**Matching a desired Young's modulus within a set of crystals of three elements**

This section shows how to search a set of 9 crystals of three elements for a Young's modulus of 54.7 GPa, within 5.0 GPa. The Young's modulus of each candidate is calculated in turn with CHGNet 0.3.0 in the chgnet package. We start from earlier calculations, which provide the volume per atom of each candidate. The following table summarizes them.

```
candidate                  volume per atom (Å³)
SnPbO3 (cubic perovskite)                14.054
MoTeS (F-43m)                            22.405
Pb3Te2Se (P-3m1)                         33.667
Mg3CdO4 (Pm-3m)                          10.972
Ga4Sb3As (P-43m)                         28.270
HfSO (P2_13)                             15.449
Hf3WO8 (P1)                              11.870
LiZnP (half-Heusler)                     15.696
Sr3TeO6 (R-3)                            15.513
```

To choose among the candidates, we can draw on earlier results for crystals of three elements. In these, crystals with a larger volume per atom mostly have a lower Young's modulus.

For the first run we choose MoTeS, and obtain 9.2 GPa. We are below the target, so we look for a smaller volume per atom. The choice falls on LiZnP, with 15.696 Å³, which gives 35.7 GPa. This is too low, so we next choose a crystal with a smaller volume per atom: SnPbO3, whose volume per atom is 14.054 Å³. It gives 146.7 GPa. A linear estimate from the last two results suggests a volume per atom of roughly 15.415 Å³. Among those left, HfSO is the nearest, at 15.449 Å³. Its result is 57.2 GPa. This crystal meets the target within the tolerance, which concludes the search.